Which of 15 bromine-doped crystals has a change in volume per atom of 1.25 %, within 0.20 %? The change in volume per atom is calculated with r2SCAN in the unnamed plane-wave code, one candidate at a time.

The table below gives the distance to the site's neighbours of every candidate, taken from earlier calculations.

| candidate | crystal structure | defect | mean distance to neighbours (Å) |
|---|---|---|---|
| MgO2 | Pa-3 | Br-doped, cell of 48 atoms | 2.2039 |
| BaZrO3 | cubic perovskite | Br-doped, cell of 40 atoms | 2.5190 |
| InAgS2 | Pna2_1 | Br-doped, cell of 32 atoms | 2.9003 |
| In2CuAsSe2 | I-4m2 | Br-doped, cell of 30 atoms | 2.9108 |
| InTe | I4/mcm | Br-doped, +1% biaxial strain in the (001) plane, cell of 32 atoms | 2.8166 |
| RuO2 | P4_2/mnm | Br-doped, cell of 24 atoms | 2.2949 |
| PbO2 | P4_2/mnm | Br-doped, cell of 24 atoms | 2.6860 |
| LaNiO3 | R-3c | Br-doped, cell of 40 atoms | 2.2302 |
| AlCdBiTe | R3m | Br-doped, cell of 28 atoms | 2.9369 |
| AlN | wurtzite | Br-doped, cell of 72 atoms | 2.4529 |
| SiO2 | C2/c | Br-doped, cell of 36 atoms | 2.5746 |
| GaCuTeSe | I2_12_12_1 | Br-doped, cell of 32 atoms | 2.7182 |
| Cu3AsS4 | Pmn2_1 | Br-doped, cell of 32 atoms | 2.6077 |
| ThN | rock salt | Br-doped, cell of 32 atoms | 2.8073 |
| Mg2SeS | R3m | Br-doped, cell of 32 atoms | 2.7470 |

For bromine-doped crystals, earlier results suggest that a larger distance to the site's neighbours usually comes with a smaller change in volume per atom, so the choice follows that trend.

The search begins with Br-doped AlN, and the result is 2.81 %. This is too high, so a crystal with a larger distance to the site's neighbours is taken next: Br-doped SiO2, with 2.5746 Å. It gives 11.79 %. With Br-doped SiO2, the value went in the wrong direction. The distance to the site's neighbours evidently does not decide the result on its own, and the search goes on. Since the value exceeds the target, we turn to a crystal with a larger distance to the site's neighbours, Br-doped AlCdBiTe (2.9369 Å). Its result is 1.23 %. This crystal is the one sought, and the search ends.